The question was at which strain along [0001] under uniaxial stress the mean nearest-neighbour distance of Zn5Se2S3 (R3m) comes to 2.3478 Å, within 0.0007 Å. We answered it with r2SCAN calculations in VASP. Only the settings -2.25, -1.5, -0.75 and 0 % can be computed.

The initial run at −1.5 % resulted in 2.3519 Å. So far the result is too high. It is known that stretching a crystal usually moves its atoms apart. The search therefore moves to −2.25 %. There the value is 2.3477 Å. This meets the tolerance. In total, the search required two runs.